A search over crystals that contain lanthanum for a given Young's modulus

We search 9 crystals that contain lanthanum for one whose Young's modulus equals 224 GPa within 8 GPa. Each candidate requires a calculation with PET-OMat-S, carried out in UPET. The table below lists the volume per atom of every candidate, taken from earlier calculations.

| candidate | structure | volume per atom (Å³) |
|---|---|---|
| LaYAl2Si2 | Imm2 | 21.681 |
| LaEuAl8 | Cmmm | 21.304 |
| LaSnPb2 | P4/mmm | 29.917 |
| LaZn2GaAs | P4/nmm | 20.563 |
| La2CrAlO6 | R-3 | 11.678 |
| LiLaCdSb2 | Pmmm | 26.594 |
| La3ZnTl2 | P-3m1 | 30.343 |
| LaMnFeIr2As12 | P-1 | 18.143 |
| LaIr3SiGe | P6_3/mmc | 17.547 |

Earlier results for crystals that contain lanthanum show that those with a larger volume per atom mostly have a lower Young's modulus. This guides the choice of the next candidate.

Starting with LaYAl2Si2, the Young's modulus is found to be 122 GPa. The result falls short of the target. The next candidate therefore has a smaller volume per atom: LaIr3SiGe (17.547 Å³), which gives 248 GPa. According to a straight line through the last two points, the target lies at a volume per atom of about 18.334 Å³. The remaining candidate closest to this is LaMnFeIr2As12 (18.143 Å³), giving 225 GPa. The result falls within the tolerance, and the search among the crystals stops here after three runs.